Our goal is a band gap of 2.726 eV, within 0.100 eV, and the candidates are 11 crystals that contain nitrogen. Each is calculated separately with PBE+D3 using Quantum ESPRESSO. The structures used here were not relaxed with the same method but had been relaxed beforehand with PBEsol. The mean atomic mass is already known for every candidate, and the table below lists it.

```
candidate	structure	mean atomic mass (u)
Al2GaIn2N5	R3m	42.3
Si3N4	Fd-3m	20.0
AlGa9In2N12	Cm	43.8
GaN	wurtzite	41.9
Mg2GeSnN4	Pc	37.0
Zn2SiGeN4	Pc	35.9
GaInAsN	R3m	68.4
Ga6PN5	P3m1	43.3
Pb3AsN	Pnma	142.1
Ge3N4	P6_3/m	39.1
Ga3InN4	Cm	47.5
```

Since earlier results for crystals that contain nitrogen show that a higher mean atomic mass mostly goes with a smaller band gap, the mean atomic mass of each candidate serves as a guide in choosing which one to try.

For the first candidate, Si3N4, the band gap is found to be 3.409 eV. Being above the target, the result points toward a higher mean atomic mass, so we calculate Ge3N4 (39.1 u) and find 2.196 eV. Drawing a straight line through the two latest results, we expect the target near a mean atomic mass of 30.8 u. The closest remaining candidate is Zn2SiGeN4 (35.9 u), which yields 2.737 eV. With that, the search is over, since this crystal matches the target within the tolerance after three runs.